For Zn (diamond), I look for the volume per atom at which the pressure comes to 0.7 GPa, within 0.3 GPa, using BLYP in the unnamed plane-wave code. I can run the calculations at 24.44, 25.551, 27.771 and 28.884 Å³ and at no other settings.

Starting at 27.771 Å³, I get a value of 0.0 GPa.

The value so far is too low. Since a smaller volume means a higher pressure, I move to 25.551 Å³, which gives 1.7 GPa.

Although 0.7 GPa falls between the results for the neighbouring settings 25.551 Å³ and 27.771 Å³, neither of them comes within the tolerance, so the search ends without a match. Of the two, 27.771 Å³ comes closest with 0.0 GPa, and interpolating linearly between them puts the target near 26.9 Å³.